PBE calculations in VASP, one candidate at a time, are used to find which of 13 crystals that contain cerium reaches a density of states near the Fermi level of 3.8 states/eV per atom within 0.1 states/eV per atom.

Each candidate's mean atomic mass is available beforehand:

```json
[
  {"candidate": "CeAsS (P4/nmm)", "mean atomic mass (u)": 82},
  {"candidate": "CeSi (Pnma)", "mean atomic mass (u)": 84},
  {"candidate": "CeTiSO2 (P4/mmm)", "mean atomic mass (u)": 50},
  {"candidate": "LaCeTa2Se2 (P4mm)", "mean atomic mass (u)": 133},
  {"candidate": "Ce2InNi2 (P4/mbm)", "mean atomic mass (u)": 102},
  {"candidate": "Ce3Al (P6_3/mmc)", "mean atomic mass (u)": 112},
  {"candidate": "Ce2AlCo2As (P4mm)", "mean atomic mass (u)": 83},
  {"candidate": "LiCe2ZnIn2 (P-6m2)", "mean atomic mass (u)": 97},
  {"candidate": "Ce4Cu2AuPd (Pmmm)", "mean atomic mass (u)": 124},
  {"candidate": "Ce2CoO4 (I4/mmm)", "mean atomic mass (u)": 58},
  {"candidate": "CeFeCoP2 (I-4m2)", "mean atomic mass (u)": 63},
  {"candidate": "CeMgBiSb (P4/nmm)", "mean atomic mass (u)": 124},
  {"candidate": "Ce2Sb (I4/mmm)", "mean atomic mass (u)": 134}
]
```

The choice is guided by earlier results for crystals that contain cerium: those with a higher mean atomic mass mostly have a higher density of states near the Fermi level. For CeAsS, the first candidate, the density of states near the Fermi level is 1.8 states/eV per atom. The result falls short of the target. Next is Ce2Sb, with a higher mean atomic mass of 134 u, which yields 3.8 states/eV per atom. This is the crystal sought, found after two runs.